Which of 13 films that contain magnesium has a band gap of 1.8 eV, within 0.1 eV? We calculate the band gap with PBEsol in VASP 6.6.1, one candidate at a time.

Earlier calculations give the mean nearest-neighbour distance of each candidate:

| candidate | crystal structure | film | mean nearest-neighbour distance (Å) |
|---|---|---|---|
| MgGeN2(100) | Pna2_1 | 11.0 Å | 1.8658 |
| MgScSe2I(100) | I-4m2 | 4.3 Å | 2.5606 |
| Mg4CdS5(100) | I-4m2 | 4.0 Å | 2.3721 |
| Mg2HgSi3N6(110) | – | 10 Å, Hg at the surface | 1.7887 |
| MgZn3Cd2S6(10-10) | P31m | 11.7 Å | 2.3348 |
| Mg4SiGe(11-20) | R-3m | 6.7 Å | 2.7132 |
| Mg5Rh3Ir2(110) | – | 11 Å, Ir at the surface | 2.6406 |
| Mg3ZnO4(010) | C2/m | 6.0 Å | 1.9940 |
| MgCdF4(100) | Cmmm | 7.0 Å | 2.0205 |
| MgZnSe2(11-20) | R3m | 4.1 Å | 2.4007 |
| Na2Mg2SbAs(110) | Pmma | 4.5 Å | 2.7038 |
| MgRh(110) | CsCl type | 10.9 Å | 2.6388 |
| CaMgC2N4(010) | C2/m | 6.9 Å | 1.4811 |

In films that contain magnesium, a larger mean nearest-neighbour distance usually comes with a smaller band gap, according to earlier results. The search relies on this.

For MgCdF4(100), the first candidate, the calculation gives 3.8 eV. That is too high, so the next candidate has a larger mean nearest-neighbour distance: Mg5Rh3Ir2(110), at 2.6406 Å. It gives 0.0 eV. A straight line through the last two results puts the target at a mean nearest-neighbour distance of about 2.3469 Å. Of the remaining candidates, MgZn3Cd2S6(10-10) comes closest (2.3348 Å) and gives 2.2 eV. The last two results, joined by a straight line, call for a mean nearest-neighbour distance near 2.3904 Å. Among the candidates left, MgZnSe2(11-20) at 2.4007 Å comes nearest and gives 2.7 eV. The result for MgZnSe2(11-20) moves away from the target, against the rule of thumb, so the mean nearest-neighbour distance does not decide everything. Since the value is too high, we choose MgRh(110), whose mean nearest-neighbour distance is larger at 2.6388 Å. Its result is 0.0 eV. A linear estimate points to a mean nearest-neighbour distance of roughly 2.4801 Å. The closest remaining candidate is MgScSe2I(100), with 2.5606 Å. It yields 1.7 eV. This crystal meets the target of 1.8 eV. The search ends after six runs.